Finding the strain along [001] under uniaxial stress at which C (diamond) reaches a target lattice thermal conductivity at 300 K

For C (diamond), the aim is to find the strain along [001] under uniaxial stress at which the lattice thermal conductivity at 300 K comes to 2293 W/(m K), within 20 W/(m K), using PBEsol calculations in VASP 6.6.1. Only the settings -0.8, 0, +0.8 and +1.6 % were available for the runs.

At 0 %, the first run yields 2344 W/(m K).

Since the value is too high and one run alone cannot show the direction, a second run follows at +0.8 %, giving 2258 W/(m K). No setting reaches the target. The neighbouring settings 0 % and +0.8 % give results on either side of 2293 W/(m K), but neither lies within the tolerance. The closer of the two is +0.8 %, with 2258 W/(m K). A straight line between the two results reaches the target at about +0.47 %.